## Search over share of P replaced by Sb for a target density of AlGa7As5P3 (Pm)

Using PET-MAD-S 1.6 in UPET, I searched for the share of P replaced by Sb at which AlGa7As5P3 (Pm) has a density of 4.85 g/cm³, within 0.03 g/cm³. Calculations are possible at 0, 33.3, 66.7 and 100 % only, and at no other setting.

The first run, at 66.7 %, gives 5.05 g/cm³. Since the result is too high and one run cannot show the direction, I ran a second calculation at 0 %. The result is 4.67 g/cm³.

A straight line through the two latest runs points to about 32 %. The nearest available setting is 33.3 %, where I obtained 4.87 g/cm³. This is within the tolerance, so I ended the search here.